For YSb (rock salt), the aim is to locate the share of Sb replaced by P at which the lattice parameter c equals 6.1276 Å within 0.0300 Å. The runs below were done with PBEsol in Quantum ESPRESSO. For this question the available runs cover 0, 33.3, 66.7 and 100 % only.

A first calculation at 33.3 % returns 5.9752 Å.

The result is below what is sought. To learn which way the setting should change, a second calculation is done at 100 %, which gives 5.6001 Å.

A linear estimate from the last two results puts the target near 6 %, so the next run is at 0 %, the closest setting available, and gives 6.1148 Å.

This result lies within the tolerance, and the search ends.